At which biaxial strain in the (001) plane does the band gap of CsBrF (I4/mmm) come to 2.566 eV, within 0.007 eV? Calculations with PBEsol in VASP 6.6.1 answer this. Runs are available only at the following settings: -1.5, -0.75, 0, +0.75 and +1.5 %.

Run 1 at -1.5 %: 2.518 eV. The extreme setting used first gave a value below the target, so the search continues on one side only, with 0 %. The result is 2.585 eV. By a linear estimate, the target lies at about -0.43 %. Running at the nearest available setting, -0.75 %, gives 2.552 eV. The results for the adjacent settings -0.75 % and 0 % enclose 2.566 eV, yet each lies outside the tolerance. The closest result belongs to -0.75 % and amounts to 2.552 eV. Joining the two results by a straight line gives an estimate of about -0.43 % for the target.